Among 11 crystals of three elements, we look for one with a minimum direct gap of 1.64 eV, within 0.20 eV. The minimum direct gap is calculated with PBEsol+D3(BJ) in Quantum ESPRESSO for one candidate after another. We did not relax the structures with the same method: that step had already been done with r2SCAN. We start from the mean atomic mass of the candidates, known in advance and given in the following table.

```
candidate        mean atomic mass (u)
Si2N2O (Cmc2_1)                  20.0
SrBi2O6 (P-31m)                  66.8
Ga4CO4 (Cmc2_1)                  39.4
RbCdI3 (P6_3mc)                 115.7
ZnI2O6 (P2_1)                    46.1
Ga2AsP (P-4m2)                   61.3
NaMgSb (P4/nmm)                  56.4
Mg5ZnO6 (Cmmm)                   23.6
CaSO4 (Cmcm)                     22.7
Ga3InP4 (P3m1)                   56.0
CdGeP2 (I-42d)                   61.7
```

Among crystals of three elements, a higher mean atomic mass has mostly gone together with a smaller minimum direct gap in earlier results, and this guides our choice.

Our first candidate, ZnI2O6, has a minimum direct gap of 3.30 eV.

Too high, then, and so the next candidate should have a higher mean atomic mass. We take SrBi2O6 (66.8 u) and find 1.55 eV.

At 1.55 eV, SrBi2O6 meets the target of 1.64 eV. This ends the search after two runs.